The ionisation energy of 15 films that contain gallium is not yet known. One with 8.461 eV, within 0.070 eV, is wanted. They are calculated one at a time with PBEsol in VASP. The band gap of each candidate is known from earlier calculations. The table lists it.

```json
[
  {"candidate": "Al2Ga2SiO8(001)", "crystal structure": "C2/m", "film": "22.3 Å", "band gap (eV)": 1.827},
  {"candidate": "Al4GaAs5(100)", "crystal structure": "Imm2", "film": "8.0 Å", "band gap (eV)": 1.065},
  {"candidate": "AlGa2As2P(010)", "crystal structure": "Imm2", "film": "4.0 Å", "band gap (eV)": 1.599},
  {"candidate": "Ga4InAs5(100)", "crystal structure": "I-4", "film": "18.2 Å", "band gap (eV)": 0.795},
  {"candidate": "AlGa2B3N6(010)", "crystal structure": "Cm", "film": "4.3 Å", "band gap (eV)": 0.593},
  {"candidate": "Al2Ga4BiSbP4(11-20)", "crystal structure": "–", "film": "8 Å, Bi at the surface", "band gap (eV)": 0.800},
  {"candidate": "GaIn4As3P2(11-20)", "crystal structure": "R3m", "film": "8.4 Å", "band gap (eV)": 1.062},
  {"candidate": "Sc2GaN3(10-10)", "crystal structure": "P-3m1", "film": "10.8 Å", "band gap (eV)": 1.074},
  {"candidate": "GaIn2P3(010)", "crystal structure": "Imm2", "film": "18.2 Å", "band gap (eV)": 1.017},
  {"candidate": "GaCuTeSe(010)", "crystal structure": "Cc", "film": "8.2 Å", "band gap (eV)": 1.005},
  {"candidate": "Ga2InP3(110)", "crystal structure": "Cmc2_1", "film": "7.7 Å", "band gap (eV)": 1.758},
  {"candidate": "GaHO2(010)", "crystal structure": "Pnma", "film": "4.5 Å", "band gap (eV)": 2.702},
  {"candidate": "Al3GaInAs5(100)", "crystal structure": "Imm2", "film": "8.1 Å", "band gap (eV)": 0.867},
  {"candidate": "Al2GaAs2P(11-20)", "crystal structure": "P3m1", "film": "5.9 Å", "band gap (eV)": 0.276},
  {"candidate": "AlGaIn3As5(010)", "crystal structure": "Cm", "film": "6.3 Å", "band gap (eV)": 0.332}
]
```

Earlier results on films that contain gallium give a trend. Where the band gap is larger, the ionisation energy is mostly higher. The choice of candidate follows it.

First comes Al4GaAs5(100), with an ionisation energy of 5.309 eV. The result is below the target, so a crystal with a larger band gap comes next. This is Al2Ga2SiO8(001), with 1.827 eV. Its result is 6.683 eV. The value is too low. So the next pick is GaHO2(010), whose band gap is larger, at 2.702 eV. It gives 8.433 eV. Its value meets the target of 8.461 eV. This is the crystal that was looked for.